**Searching crystals that contain phosphorus for a target minimum direct gap**

The target is a minimum direct gap of 2.4 eV with a tolerance of 0.1 eV, among 11 crystals that contain phosphorus. Calculations use B3LYP in PySCF, one candidate at a time. Structure relaxation had been done beforehand with PBE. The mean atomic mass of each candidate is already known:

```
candidate,mean atomic mass (u)
AlB2AsP2 (P3m1),31
In3AsP2 (P3m1),80
GaAlP2 (P-4m2),40
Ga2AsP (P3m1),61
AlIn2As2P (P3m1),73
Al3As2P (Imm2),44
Al2AsP (P3m1),40
Ga4As3P (P-43m),67
In2AsP (P3m1),84
AlB2SbP2 (P3m1),39
Al4SbP3 (Amm2),40
```

Among crystals that contain phosphorus, a higher mean atomic mass has mostly gone with a smaller minimum direct gap in earlier results, and the search uses this.

The search starts with In2AsP, which yields 0.8 eV. The last result is below the target, so Al3As2P follows, whose mean atomic mass of 44 u is lower. It yields 3.1 eV. A straight line through the last two results puts the target at a mean atomic mass of about 56 u. Of the remaining candidates, Ga2AsP comes nearest (61 u) and gives 1.7 eV. No untried candidate has a mean atomic mass between 44 u and 61 u, which is where the results and the search rule place the wanted crystal. The search therefore stops here. Of all results, the one for Ga2AsP came closest, with 1.7 eV.